# Matching a target minimum optical phonon frequency within a set of crystals of space group P31m

The question here is which of 12 crystals of space group P31m has a minimum optical phonon frequency of 176 cm⁻¹ to within 5 cm⁻¹. We calculate the minimum optical phonon frequency candidate by candidate with MACE-MPA-0, using MACE.

The following table collects the bulk modulus for each candidate, as obtained in earlier calculations.

| candidate | bulk modulus (GPa) |
|---|---|
| Zn6Te5S | 47.32 |
| Cd5CuO6 | 94.54 |
| Mg3Si2GeSb6 | 36.56 |
| NiBi2 | 43.74 |
| Mg3Si2GeP6 | 52.85 |
| Zr5Mn5Si6 | 101.08 |
| GePb6C5 | 69.22 |
| Mg3Si2GeAs6 | 43.02 |
| Mg3Si2GeN6 | 128.43 |
| HfAlN | 171.83 |
| Ti5SiC6 | 174.73 |
| Na6Te5O | 19.64 |

For crystals of space group P31m, earlier results indicate that the minimum optical phonon frequency is mostly higher where the bulk modulus is higher. We rely on this when choosing candidates.

1. The first candidate is GePb6C5, with a minimum optical phonon frequency of 51 cm⁻¹.
2. This is too low, so we turn to a crystal with a higher bulk modulus: Ti5SiC6, whose bulk modulus is 174.73 GPa. It gives 175 cm⁻¹.

The result falls within the tolerance, so this is the crystal the search was after.